**Finding the pressure that gives Sr2TiSnO6 (P4/mmm) a chosen minimum direct gap**

For Sr2TiSnO6 (P4/mmm), the question is which pressure gives a minimum direct gap of 3.11 eV within 0.01 eV. It is answered with PBEsol calculations, run in GPAW. Only the settings 0, 3, 6 and 9 GPa are available for runs.

A first run is made at 0 GPa. It gives 3.05 eV. The search began at the edge of the available settings, where the result came out too low. This leaves one direction open, and the run with 3 GPa gives 3.11 eV. This is close enough to the target to fall within the tolerance, and the search finishes with two runs.